The problem is to find which of 10 crystals that contain silver has an effective electron mass of 0.325 mₑ, within 0.020 mₑ. The effective electron mass is calculated with TASK in GPAW 26.7.0, for one candidate at a time. Before these calculations, the structures were relaxed with a different method, r2SCAN. Earlier calculations provide the minimum direct gap for every candidate. These values are collected below.

| candidate | structure | minimum direct gap (eV) |
|---|---|---|
| CdCuAgSnSe4 | I-4 | 0.4 |
| AgSbO3 | R-3 | 1.4 |
| MgAg2SnSe4 | I-42m | 1.1 |
| AgCNO | R3m | 3.5 |
| ScAgSe2 | I-42d | 2.7 |
| GaAgSiSe4 | I-4 | 3.1 |
| MgAg2SnS4 | I-42m | 1.7 |
| AgPO3 | R-3 | 2.4 |
| AgBSe2 | I-42d | 2.8 |
| Cs2AgBiBr6 | Fm-3m | 3.3 |

For crystals that contain silver, earlier results indicate that the effective electron mass is mostly larger where the minimum direct gap is larger. The choice of candidate is guided accordingly.

The first calculation, for AgPO3, yields an effective electron mass of 0.462 mₑ. As the result is too high, we proceed to AgSbO3, whose minimum direct gap of 1.4 eV is smaller. The calculation gives 0.301 mₑ. A linear estimate from the last two results places the target near a minimum direct gap of 1.5 eV. The closest remaining candidate is MgAg2SnS4, with 1.7 eV. It yields 0.315 mₑ. This meets the requirement, and the search is complete after three runs.